Searching crystals of space group Pmmm for a given transverse speed of sound

Here's a search through 12 crystals of space group Pmmm for a transverse speed of sound of 2.920 km/s (tolerance 0.030 km/s). Each transverse speed of sound is a MACE-MPA-0 calculation in MACE, done one candidate at a time. For each candidate, the volume per atom is already available from earlier calculations:

\begin{tabular}{lr}
\hline
candidate & volume per atom (Å³) \\
\hline
Mn2Ni4PdPt & 12.8 \\
CoNiW2 & 13.2 \\
Mn5Fe3Co4 & 11.0 \\
HfTaSi2 & 16.6 \\
HfTi3C2N2 & 10.5 \\
TiNbAl2Co2Pt2 & 14.2 \\
MnCoPd2 & 14.3 \\
FePt2Mo & 14.8 \\
NbCoRuMo & 14.6 \\
ZrTaSiGe & 17.5 \\
CrFeRh2 & 13.2 \\
CoNi2Cu3 & 11.4 \\
\hline
\end{tabular}

The earlier results for crystals of space group Pmmm point to a trend: a larger volume per atom mostly goes along with a lower transverse speed of sound. That's what guides the choice here.

Mn5Fe3Co4 comes first, at 3.155 km/s.

Too high. Moving to a larger volume per atom, the next candidate is Mn2Ni4PdPt (12.8 Å³), which gives 2.868 km/s.

Too low. Moving to a smaller volume per atom, the next candidate is CoNi2Cu3 (11.4 Å³), which gives 2.908 km/s.

This one meets the target of 2.920 km/s, so the search ends here after three runs.